## Tuning of Na3InF6 (Fm-3m) toward a target minimum direct gap by means of the pressure

For Na3InF6 (Fm-3m), the pressure is sought at which a minimum direct gap of 7.14 eV is obtained, with a tolerance of 0.03 eV. All runs were carried out with HSE06@PBE in GPAW. The crystal structures were relaxed beforehand with PBEsol. Runs can be carried out at 0, 5, 10 and 20 GPa and at no other settings.

At 0 GPa, a value of 6.95 eV is obtained. With the first run placed at the extreme setting and its value too low, all remaining candidates lay on one side. Of these, 10 GPa was calculated next and yielded 7.31 eV. The straight line through the two latest values crosses the target at roughly 5.3 GPa. Accordingly, 5 GPa is chosen as the nearest available setting, and 7.15 eV is obtained. This result meets the target within the tolerance. The search was accordingly concluded, three runs having been made in all.

For reference, the full sequence of runs is provided in the table that follows.

| pressure (GPa) | minimum direct gap (eV) |
|---|---|
| 0 | 6.95 |
| 10 | 7.31 |
| 5 | 7.15 |